Using LDA (VWN) in FLEUR MaX-R8.1, I went through 8 crystals that contain indium one at a time to find one with a degree of spin polarisation near the Fermi level of 79.42 %, allowing 2.00 %. The crystal structures had been relaxed with PBE before these calculations. The mean atomic mass of each candidate was already known and is listed below.

```
candidate,mean atomic mass (u)
In2CoNi (P4/mmm),86.8
InCoAu2Sn (P3m1),137.3
InNi6Sn (P4/mmm),73.2
TbInAu2 (Heusler),166.9
MnInNi2 (Heusler),71.8
TmLuIn2 (Heusler),143.4
In3Co2Ni (P-3m1),86.8
SmLuIn2 (Heusler),138.7
```

Earlier results for crystals that contain indium showed that those with a higher mean atomic mass mostly had a higher degree of spin polarisation near the Fermi level, so I used that to guide the choice.

My first pick was TbInAu2, with a result of 81.86 %. The result was above the target, so the next candidate needed a lower mean atomic mass. I chose TmLuIn2 (143.4 u), which gave 79.91 %. That was within the tolerance of the target, so this crystal was the one I was looking for.